## Selection of crystals that contain niobium by mean nearest-neighbour distance

Question: which of 10 crystals that contain niobium has a mean nearest-neighbour distance of 1.9191 Å, within 0.0300 Å? Method: SevenNet-0 in SevenNet, one candidate per run. The table below gives the known mean atomic mass of every candidate.

| candidate | structure | mean atomic mass (u) |
|---|---|---|
| NbMo2N3 | P-6 | 54.47 |
| NbV3O8 | P2/m | 31.14 |
| Li2NbSe2 | P-4m2 | 52.95 |
| TaNbTc2 | Heusler | 116.96 |
| NbW3 | Cmmm | 161.11 |
| Nb4CrN5 | I4/mmm | 49.37 |
| Nb2Mn3Mo | R-3m | 74.43 |
| Nb6C5N | P-31m | 52.62 |
| TiNbRhMo | F-43m | 84.91 |
| TaNbAsP | Cm | 94.94 |

The choice is guided by earlier results for crystals that contain niobium. In these, a higher mean atomic mass mostly comes with a larger mean nearest-neighbour distance.

The first candidate is NbMo2N3. Its mean nearest-neighbour distance comes out at 2.0386 Å.

Too high. NbV3O8 is chosen next for its lower mean atomic mass of 31.14 u. The result is 1.9298 Å.

This crystal is the one sought. The search ends.